## Identification of a crystal of prescribed volume per atom among crystals that contain aluminium

A volume per atom of 12.3 Å³, within 0.7 Å³, was sought among 10 crystals that contain aluminium by calculating one candidate at a time with PW91 in VASP 6.6.1. Known values of mean atomic mass for the candidates are given in the table.

| candidate | mean atomic mass (u) |
|---|---|
| AlGaIn2Se6 (P-6m2) | 80.02 |
| Al2O3 (R3m) | 20.39 |
| AlInSbAs (Pmm2) | 84.62 |
| YScAl2N4 (C2) | 30.48 |
| Ti3Al2W3C4 (P-3m1) | 66.43 |
| Al3In2Sb5 (R3m) | 91.94 |
| AlRu3 (Fm-3m) | 82.55 |
| AlRu (CsCl type) | 64.03 |
| TaAl6W (Cmmm) | 65.84 |
| Nb6AlGa (Pm-3) | 81.77 |

In the search, use was made of the tendency, seen in earlier results for crystals that contain aluminium, of a higher mean atomic mass to go mostly with a larger volume per atom.

The calculation for Nb6AlGa, taken first, gave 17.4 Å³. The target having been exceeded, Ti3Al2W3C4 was chosen for its lower mean atomic mass of 66.43 u. Its calculation gave 12.4 Å³. This crystal is thus the one that was looked for, and no further candidates were calculated.